We look among 13 crystals that contain nickel for one with a maximum zone-centre phonon frequency without LO shift of 195.7 cm⁻¹, within 8.0 cm⁻¹. The maximum zone-centre phonon frequency without LO shift is calculated with PBEsol in the unnamed code, one candidate after another.

We begin from the volume per atom of the candidates, taken from earlier calculations and given in the table that follows.

| candidate | volume per atom (Å³) |
|---|---|
| LaNiBi (half-Heusler) | 24.3 |
| Al3NiIrRu (P3m1) | 12.8 |
| Al3NiCuRu (Cmcm) | 12.9 |
| ZrAlNi2 (P6_3/mmc) | 14.3 |
| AlNi7 (I4/mmm) | 10.6 |
| Al4CoNi3 (P4/mmm) | 11.6 |
| NiSn (Pnma) | 16.2 |
| MnNi2Sb (Heusler) | 13.3 |
| In3CoNi2 (Cmmm) | 16.7 |
| NiIrGe (P4/nmm) | 13.0 |
| AlNiAg2 (F-43m) | 14.5 |
| Al3NiRh2 (P-3m1) | 12.8 |
| In4Ni (Ccce) | 21.9 |

For crystals that contain nickel, earlier results indicate that the maximum zone-centre phonon frequency without LO shift is mostly lower where the volume per atom is larger. The choice of candidates follows this trend.

The search opens with NiIrGe, which gives 291.8 cm⁻¹. The result lies above the target, and we therefore turn to a crystal with a larger volume per atom: In3CoNi2, whose volume per atom is 16.7 Å³. It gives 258.9 cm⁻¹. The linear estimate from the last two results is a volume per atom of about 23.8 Å³. Among the remaining crystals, LaNiBi, with 24.3 Å³, is nearest, and its value is 143.1 cm⁻¹. A linear estimate based on the last two points places the target at a volume per atom of roughly 20.8 Å³. We therefore calculate In4Ni, whose volume per atom of 21.9 Å³ is closest, and obtain 193.0 cm⁻¹. With this value inside the tolerance, the search is complete after four runs, and this crystal is the one sought.